The question is which of 13 crystals that contain aluminium has a formation energy of -1.038 eV/atom, within 0.050 eV/atom. I answer it by calculating the candidates one after another with PBEsol in VASP. The following table lists the known mean atomic mass for each candidate.

| candidate | structure | mean atomic mass (u) |
|---|---|---|
| Al3GaCd2Se8 | C2 | 71.9 |
| AlGa4In3Sb8 | Pm | 101.5 |
| Al3GaP4 | P-43m | 34.3 |
| AlInSbN | Pmm2 | 69.4 |
| AlFeO3 | R3c | 26.2 |
| ScAlSb2 | P3m1 | 78.9 |
| Al2B4Sb2AsP3 | Cm | 42.4 |
| Sc2AlAs3 | P-6m2 | 56.9 |
| AlIn2P3 | P3m1 | 58.3 |
| Al2Ga3InSb4As2 | C2 | 84.6 |
| Zr6Al2CO | C2/m | 62.9 |
| AlCuSO | P2/m | 34.6 |
| Al3GaSbAs3 | Imm2 | 62.1 |

Earlier results for crystals that contain aluminium indicate that the formation energy tends to be higher when the mean atomic mass is higher, so I chose candidates with this in mind. The first candidate is AlFeO3, with a formation energy of -2.110 eV/atom. The value is below the target. I therefore chose Zr6Al2CO, with its higher mean atomic mass of 62.9 u, and got -1.020 eV/atom. This crystal meets the target of -1.038 eV/atom, and I stopped the search here.